At which pressure does the Fermi velocity of SmO (rock salt) come to 1.41 ×10⁵ m/s, within 0.01 ×10⁵ m/s? Calculations with LAK in VASP answer this. Calculations can be run only at the following settings: 0, 3, 6 and 12 GPa.

Starting at 0 GPa, the calculation gives 1.36 ×10⁵ m/s.

The starting setting sat at the edge of what is available, and the value it produced is too low. That leaves only settings on one side. Running 3 GPa next gives 1.40 ×10⁵ m/s. That result is close enough to 1.41 ×10⁵ m/s, and the search stops.